Our target is a maximum zone-centre phonon frequency without LO shift of 559.9 cm⁻¹, within 20.0 cm⁻¹, among 14 crystals of space group Pm that contain nitrogen. Candidates are calculated one at a time with MACE-MPA-0 in MACE 0.3.16. For reference, the table below lists the mean nearest-neighbour distance of each candidate, taken from earlier calculations.

```
candidate	mean nearest-neighbour distance (Å)
AlIn5As5N	2.4802
HfTiMo2N2	2.0938
ZrSi2Ge3N8	1.8027
Al6As4PN	2.2780
Hf5GeN8	2.0062
Hf3Si3N8	1.8233
Ga6As4PN	2.2971
Si2Ge3PbN8	1.8187
GaB2AsN4	1.6789
Si4GeSnN8	1.7664
HfSiGeN4	1.8159
In6As4PN	2.4935
Zr3Si3N8	1.8351
Ga3In3As4N2	2.2732
```

Among crystals of space group Pm that contain nitrogen, a larger mean nearest-neighbour distance has mostly gone together with a lower maximum zone-centre phonon frequency without LO shift in earlier results. This trend guides which candidate we try next.

First in line is ZrSi2Ge3N8. Its maximum zone-centre phonon frequency without LO shift is 814.2 cm⁻¹.

Being above the target, this calls for a candidate with a larger mean nearest-neighbour distance. Ga3In3As4N2, at 2.2732 Å, gives 467.6 cm⁻¹.

A straight line through the last two results puts the target at a mean nearest-neighbour distance of about 2.1479 Å. Of the candidates left, HfTiMo2N2 comes nearest, with 2.0938 Å, and it gives 500.1 cm⁻¹.

The value lies below the target, so we move to Zr3Si3N8, whose smaller mean nearest-neighbour distance of 1.8351 Å should help. It gives 757.5 cm⁻¹.

From a linear estimate based on the last two results, the target corresponds to a mean nearest-neighbour distance near 2.0337 Å. The closest remaining candidate is Hf5GeN8 (2.0062 Å), which yields 698.3 cm⁻¹.

None of the candidates left untried has a mean nearest-neighbour distance between 2.0062 Å and 2.0938 Å, which is where the results and the search rule place the crystal we want. We therefore close the search without a match. Of all the crystals computed, HfTiMo2N2 came nearest, at 500.1 cm⁻¹.